Locating a crystal of required electron affinity among single layers

Which of 10 single layers has an electron affinity of 3.904 eV, within 0.080 eV? The electron affinity is calculated with HSE06@PBE in GPAW 26.7.0, one candidate at a time. Structural relaxation preceded the calculations and was done with rVV10. Values of band gap, known from earlier calculations, are as follows for each candidate.

```
candidate   band gap (eV)
PbO                  3.55
WSe2                 2.13
MoTe2                1.55
AlN                  4.04
PbSeO3               4.78
WMoTe4               1.50
SnS                  2.08
GeSnBi4Te8           1.06
GeS                  2.42
BN                   5.66
```

For single layers, earlier results suggest that a larger band gap usually comes with a smaller electron affinity, so the choice follows that trend.

1. The first candidate is PbO. Its electron affinity comes out as 1.827 eV.
2. The result is below the target. The next candidate should have a smaller band gap, and GeSnBi4Te8 (band gap 1.06 eV) gives 4.176 eV.
3. A straight line through the last two results puts the target at a band gap of about 1.35 eV. Of the remaining candidates, WMoTe4 comes nearest (1.50 eV) and gives 3.377 eV.

In all, three runs were made, with 3.904 eV as the aim. The results and the guiding rule narrow the band gap of the wanted crystal to the range from 1.06 eV to 1.50 eV. No candidate still untried lies in this range, so the search closes without a match. The best result was GeSnBi4Te8's, at 4.176 eV.